Our goal is a density of 5.3 g/cm³ for TiSeS (P3m1), within 0.1 g/cm³, and the setting we can change is the share of Se replaced by Te. We find it by running PBE+D3(BJ) calculations in the unnamed code. Only the following settings are open to us for calculations: 0, 25, 50, 75 and 100 %. Any answer must come from one of these.

To start, we run the calculation at 75 %. It gives 5.1 g/cm³. So far the value is too low. To learn which way to move, we need a second point, and we take it at 25 %. The result is 4.7 g/cm³.

The last step went the wrong way, so the next run is at 100 %, on the other side. It gives 5.3 g/cm³. That result lies within the tolerance, and we can stop here. The search took three runs.

The table below lists every run described above, in the order in which it was made.

| share replaced (%) | density (g/cm³) |
|---|---|
| 75 | 5.1 |
| 25 | 4.7 |
| 100 | 5.3 |